### Matching a required density of states near the Fermi level within crystals that contain gold

Among 12 crystals that contain gold, one with a density of states near the Fermi level of 0.35 states/eV per atom, within 0.01 states/eV per atom, is sought. Calculations use PBE+SOC in Elk, one candidate per run. Before these calculations, all structures had been relaxed with PBEsol. Each candidate's mean atomic mass is available in advance, as listed:

```
candidate,mean atomic mass (u)
YAu (CsCl type),142.94
MnAlAu2 (Heusler),118.97
CuAu (P4/mmm),130.26
In2Au (CdI2 type),142.20
Ga2Au (CdI2 type),112.14
AuCl (rock salt),116.21
Li3Au (Fm-3m),54.45
LuInAu2 (Heusler),170.93
Zn2CuAu (Heusler),97.82
ScZn2Au (Heusler),93.17
Zn2AgAu (Heusler),108.90
MnAu (CsCl type),125.95
```

Earlier results for crystals that contain gold show that a higher mean atomic mass mostly goes with a higher density of states near the Fermi level. This guides the choice among crystals that contain gold. Starting with Li3Au, the calculated density of states near the Fermi level is 0.31 states/eV per atom. The result is below the target, so the next candidate has a higher mean atomic mass: ScZn2Au, at 93.17 u. It gives 0.31 states/eV per atom. The last value is too low. Moving to a higher mean atomic mass, the next candidate is Zn2CuAu, with 97.82 u. It gives 0.23 states/eV per atom. Contrary to expectation, the result for Zn2CuAu moved away from the target. This shows that the mean atomic mass does not account for everything. The search continues from here. Since the value falls short of the target, MnAu is chosen next for its higher mean atomic mass of 125.95 u. Result: 0.61 states/eV per atom. From a straight line through the two latest results, the target corresponds to a mean atomic mass of about 106.70 u. The next candidate is Zn2AgAu, at 108.90 u, with a result of 0.23 states/eV per atom. Joining the last two results by a straight line gives a mean atomic mass of roughly 114.28 u for the target. The closest candidate left is AuCl, with 116.21 u. It gives 0.34 states/eV per atom. The target of 0.35 states/eV per atom is met by this crystal, and the search stops here.